Which of the crystals of three elements has the required minimum direct gap

Which of 14 crystals of three elements has a minimum direct gap of 2.3 eV, within 0.1 eV? To answer this, we calculate the minimum direct gap of one candidate after another with PBE in Quantum ESPRESSO. Before these calculations, the structures were relaxed with a different method, PBEsol. For all candidates, the mean atomic mass is known in advance. The values are as follows.

```
candidate	mean atomic mass (u)
Cu3AgO2 (R-3m)	55.08
GaBiO3 (Imma)	65.34
HfTiO4 (R-3m)	48.39
SrZnO2 (Pnma)	46.25
K2HF (P4/mmm)	24.55
ZrSiC2 (P6_3mc)	35.83
SrSb2O6 (P-31m)	47.46
ScBiO3 (R3m)	60.39
LaGaO3 (Imma)	51.33
Li5TaO5 (C2/m)	26.88
LiTaO3 (R3c)	47.18
TaInC2 (P6_3mc)	79.95
Rb2PtCl4 (P4/mmm)	72.55
V2CdO6 (C2/m)	34.48
```

Since earlier results for crystals of three elements show that a higher mean atomic mass mostly accompanies a smaller minimum direct gap, we let the mean atomic mass guide the choice.

The first candidate is HfTiO4. Its minimum direct gap comes out as 1.9 eV. This is too low, so a crystal with a lower mean atomic mass is taken next: SrZnO2, with a mean atomic mass of 46.25 u. It gives 2.3 eV. This meets the requirement, and the search is complete after two runs.